**Searching crystals that contain phosphorus for a wanted band gap**

Question for this entry: which of the 14 crystals that contain phosphorus reaches a band gap of 1.639 eV (within 0.100 eV)? Each candidate gets its own PBE0@PBE calculation in GPAW. The structures are not relaxed at this level. I took them from a PBEsol relaxation done beforehand.

The table below gives the mean atomic mass of each candidate, which I already had.

```
candidate      structure  mean atomic mass (u)
Al5GaP6               Pm                    33
GaInAsP             Pmm2                    73
Ca4AsPO             I4mm                    40
SrLi4P2             R-3m                    25
Al2GaIn3As3P3         Cm                    65
AlGa2P3               Cm                    43
GaAlP2            Pmc2_1                    40
Al5InAs4P2          Pmm2                    51
Al3As2P             P3m1                    44
Ga5InAs3P3            Pm                    65
Sr3P2O8             R-3m                    35
Al2In2As3P            Cm                    67
Al2GaAs2P           Imm2                    51
Li5PS4Cl2           Amm2                    22
```

I go by a trend among crystals that contain phosphorus: a higher mean atomic mass usually comes with a smaller band gap.

Candidate 1 is Al2In2As3P. Result: 2.242 eV.

Too high. I moved to GaInAsP, whose mean atomic mass is higher (73 u), and got 1.615 eV.

GaInAsP comes out at 1.615 eV, which meets the target of 1.639 eV.